### Looking among crystals of space group P-31m for one with a given volume per atom

Here the task is to pick, out of 11 crystals of space group P-31m, one whose volume per atom is 10.816 Å³, within 0.700 Å³. Each candidate is run separately with PBEsol in VASP 6.6.1. The table lists the known mean atomic mass for each candidate.

| candidate | mean atomic mass (u) |
|---|---|
| La10Sn6ICl | 125.8 |
| Nb6C5N | 52.6 |
| Ni2Ir7 | 162.5 |
| Li3AlGa2O6 | 23.6 |
| CrAs2O6 | 33.1 |
| Li6TaNb2O6 | 33.6 |
| Zr10ZnCdPb6 | 129.6 |
| Ge6O | 64.5 |
| AuPdSn2 | 135.2 |
| KPtS6I | 61.5 |
| V6PN2 | 40.5 |

The choice is guided by a trend seen in earlier results for crystals of space group P-31m: a higher mean atomic mass mostly goes with a larger volume per atom.

I began with Zr10ZnCdPb6 and got a volume per atom of 21.759 Å³. Since the result is above the target, I picked KPtS6I, with a lower mean atomic mass of 61.5 u, and got 27.329 Å³. Here KPtS6I breaks the rule of thumb, moving away from the target, so more than mean atomic mass matters. With the last result too high, Li3AlGa2O6 follows (mean atomic mass 23.6 u, which is lower), and it gives 8.803 Å³. Based on a straight line through the previous two results, a mean atomic mass of about 27.7 u should do it. That makes CrAs2O6 (33.1 u) the best choice left, and it gives 10.151 Å³. This crystal matches 10.816 Å³ within tolerance, which ends the search.